# Finding the pressure that gives MnCoAs2 (Pmn2_1) the right maximum atomic spin moment

Calculations with PBEsol in VASP are used to track down the pressure at which the maximum atomic spin moment of MnCoAs2 (Pmn2_1) comes to 1.327 μB, allowing a margin of 0.030 μB. All values refer to crystal structures that were relaxed beforehand with PBE. Runs are available at 0, 4, 8, 12 and 16 GPa and at no other settings.

Starting at 0 GPa, the calculation returns 1.515 μB. The search began at the edge of the range, where the result turned out too high. That narrowed the options to settings on one side only, and the following run, with 8 GPa, gives 1.182 μB. On a linear estimate, the target lies at about 4.5 GPa. The nearest setting that can be used is 4 GPa, and it gives 1.313 μB. That is within the tolerance, so the search ends there, after three runs.